The aim here is to find the strain along [11-20] under uniaxial stress at which SiGe (P3m1) attains a minimum direct gap of 1.707 eV, to within 0.020 eV. The minimum direct gap is computed with PBE0 in PySCF 2.15.1. The crystal structures entering these calculations had been relaxed with PBEsol in a prior step. It should be kept in mind that the calculations were restricted to 0, +1.2, +2.4 and +3.6 %.

The search opens with a run at 0 %, which gives 1.849 eV. A value that is too high at the very end of the range leaves only one direction open. The search accordingly moves to +1.2 %, where the result is 1.704 eV. That result is close enough to the target, so no further runs are needed. In total the search took two runs. An interpolation between the runs places the exact value of 1.707 eV near +1.18 %.